What pressure gives Al2Ga6Te3Se3S2 (Pm) a band gap of 1.04 eV, within 0.03 eV? r2SCAN+D3(BJ) calculations in VASP 6.6.1 provide the answer. Calculations are available only at 0, 1.5, 3, 4.5 and 6 GPa.

The first run, at 0 GPa, gives 1.23 eV. At the first setting, which lies at one end of those available, the value is too high. It follows that the next candidate is 3 GPa. This run gives 0.90 eV. A straight line through the last two runs reaches the target at about 1.7 GPa. The nearest available setting, 1.5 GPa, gives 1.03 eV. That is close enough to 1.04 eV. The search needed three runs in all.